**Search over share of Ga replaced by Al for a target maximum zone-centre vibration frequency of GaN (P4_2/mnm)**

For GaN (P4_2/mnm), I searched for the share of Ga replaced by Al that brings the maximum zone-centre vibration frequency to 730.5 cm⁻¹ ± 4.0 cm⁻¹. All runs used PBEsol in the unnamed plane-wave code. Only the settings 0, 25, 50, 75 and 100 % are open to me for calculations.

The first run, at 100 %, gave 803.8 cm⁻¹. I started at the end of the available range and got a value that was too high. That leaves only the settings on one side, and I continued with 50 %, which gave 763.4 cm⁻¹. A straight line through the last two runs reaches the target at about 9 %. The nearest available setting is 0 %, which gave 730.0 cm⁻¹. The result lies within the tolerance of the target, so no further runs are needed.